Target mean nearest-neighbour distance for CdGeAsN (P3m1): search over pressure

We search for the pressure that brings the mean nearest-neighbour distance of CdGeAsN (P3m1) to 2.0915 Å, allowing 0.0010 Å, using PBE in VASP. The available runs cover 0, 1, 2 and 3 GPa and no other settings.

We start at 0 GPa and obtain 2.1114 Å.

The current result is too high, and pressure usually brings the atoms closer together. The search accordingly continues with 2 GPa and obtains 2.0981 Å.

Drawing a straight line through the last two points gives about 3.0 GPa. The nearest setting we can use, 3 GPa, yields 2.0919 Å.

The result is close enough to 2.0915 Å, and no further runs are needed.

Below, the runs described above are listed in the sequence in which they were made.

| pressure (GPa) | mean nearest-neighbour distance (Å) |
|---|---|
| 0 | 2.1114 |
| 2 | 2.0981 |
| 3 | 2.0919 |